Goal: a minimum direct gap of 2.230 eV for GaAlN2 (Pm), within 0.040 eV, by choosing the biaxial strain in the (100) plane. Method: PBE, run in CP2K 2026.2. Structure relaxation was done separately, with PBEsol. Runs are available only at -1.5, -0.75, 0, +0.75 and +1.5 %.

The starting point is 0 %. There the value is 2.324 eV.

We are above the target. To learn the direction, a second run is needed. At −1.5 % it gives 2.557 eV.

The last two runs define a straight line. That line hits the target at roughly +0.61 %. The run at +0.75 %, the nearest setting, gives 2.118 eV.

The search ends without a match. Settings 0 % and +0.75 % sit next to each other. Their results enclose 2.230 eV. Neither is close enough. The best run is 0 %, giving 2.324 eV. A linear estimate places the target at about +0.34 %.